Target: minimum direct gap of 2.8 eV, tolerance 0.1 eV, among 11 crystals that contain germanium. Minimum direct gap is computed per candidate, using mBJ in VASP 6.6.1. Structures were relaxed beforehand with r2SCAN. Candidates with their known mean atomic mass:

| candidate | mean atomic mass (u) |
|---|---|
| HfGeO3 (cubic perovskite) | 60 |
| HfSi2GeO8 (Pmmm) | 36 |
| ScGe3H3O6 (R3m) | 28 |
| MgGeO3 (R32) | 29 |
| Zr2HfGeO8 (C222) | 47 |
| SrGeO3 (P6_3mc) | 42 |
| Ru4Si3Ge (R3) | 70 |
| Cd4SiGeO8 (P2/m) | 48 |
| SrGeH2O4 (I-42d) | 28 |
| ZnGeP2 (I-42d) | 50 |
| Ge3N2O3 (Cmc2_1) | 37 |

Among crystals that contain germanium, earlier results link a higher mean atomic mass to a smaller minimum direct gap in most cases. The search uses this to pick the next candidate.

The first crystal calculated is SrGeH2O4, with a minimum direct gap of 6.7 eV. The result is above target, so HfGeO3, with a higher mean atomic mass of 60 u, is next. It gives 2.6 eV. The result is below target, so ZnGeP2, with a lower mean atomic mass of 50 u, is next. It gives 2.1 eV. ZnGeP2 moves away from the target despite its mean atomic mass. The rule of thumb is only rough. Result too low. Next candidate Zr2HfGeO8, mean atomic mass 47 u, lower than before. Result 4.7 eV. A straight line through the last two results puts the target at a mean atomic mass of about 49 u. Closest remaining: Cd4SiGeO8 (48 u), giving 2.7 eV. This crystal is the one the search was looking for.